Selecting a crystal by its transverse speed of sound from among crystals of space group P-31m that contain oxygen

Which of 13 crystals of space group P-31m that contain oxygen has a transverse speed of sound of 2.535 km/s, within 0.060 km/s? The transverse speed of sound is calculated for one candidate at a time, with PBEsol in VASP 6.6.1. For each candidate, the mean nearest-neighbour distance has already been calculated. These values are collected in the following table.

| candidate | mean nearest-neighbour distance (Å) |
|---|---|
| SrPt2O6 | 2.03 |
| BaSb2O6 | 2.08 |
| BaW2O6 | 2.05 |
| CdBi2O6 | 2.15 |
| Ta2PbO6 | 2.05 |
| SrAs2O6 | 1.93 |
| NiAs2O6 | 1.87 |
| Tl2MoO6 | 2.00 |
| Nb2PbO6 | 2.05 |
| LiGaPb2O6 | 2.06 |
| SrNi2O6 | 1.90 |
| NiSb2O6 | 2.02 |
| CaTa2O6 | 2.03 |

Since earlier results for crystals of space group P-31m that contain oxygen show that a larger mean nearest-neighbour distance mostly comes with a lower transverse speed of sound, the candidates are chosen with this in mind. For SrPt2O6, taken first, the result is 2.175 km/s. This is too low, so a crystal with a smaller mean nearest-neighbour distance is chosen next: Tl2MoO6, with a mean nearest-neighbour distance of 2.00 Å. It gives 2.540 km/s. With this value the target of 2.535 km/s is met within the tolerance, and this crystal is taken as the one sought.